I tried to determine the biaxial strain in the (001) plane at which Ni3Te2 (P2_1/m) reaches a mean nearest-neighbour distance of 2.4961 Å, allowing a deviation of 0.0007 Å. All runs were done with PBEsol in GPAW. Only -0.5, 0, +0.5 and +1 % could be used as settings in my runs.

At 0 %, where I began, the value came out as 2.5031 Å. The value so far was too high. Since stretching a crystal usually moves its atoms apart, I moved to -0.5 %, which gave 2.4959 Å. The result is within the tolerance, which ended the search after two runs. Between the runs, the value should pass exactly 2.4961 Å at about -0.486 %, according to an interpolation.